### Screening films with (11-20) faces for a target surface energy

Target: a surface energy of 0.61 J/m², within 0.04 J/m², among 12 films with (11-20) faces. Candidates are computed in turn with SevenNet-0 in SevenNet 0.13.0.

Each candidate's mean nearest-neighbour distance, taken from earlier calculations:

```
candidate,crystal structure,film,mean nearest-neighbour distance (Å)
WN2(11-20),P6_3/mmc,5.9 Å,1.54
Ti2CoNi2Si4(11-20),P3m1,3.8 Å,2.30
La2SO2(11-20),P-3m1,10.2 Å,2.45
Al2TeC(11-20),R3m,5.5 Å,2.08
Li2TaNbO6(11-20),R-3,10.3 Å,1.91
KGdS2(11-20),R-3m,8.1 Å,2.79
Al2GaIn2P5(11-20),R3m,8.0 Å,2.39
Ga3SbAs2(11-20),P3m1,8.3 Å,2.49
MgZnCdO3(11-20),P3m1,4.7 Å,1.95
AlIn2Sb2As(11-20),P3m1,6.6 Å,2.64
NiSe(11-20),R3m,4.9 Å,2.32
AlGaInAs3(11-20),P3m1,8.3 Å,2.49
```

Since a larger mean nearest-neighbour distance has mostly meant a lower surface energy for films with (11-20) faces in earlier results, the next candidate is picked by its mean nearest-neighbour distance.

1. First up is AlGaInAs3(11-20), at 0.46 J/m².
2. Since the result falls short of the target, the next candidate is chosen with a smaller mean nearest-neighbour distance. This is Al2GaIn2P5(11-20), with a mean nearest-neighbour distance of 2.39 Å, and its calculation yields 0.61 J/m².

This crystal fits the target, so the search stops here.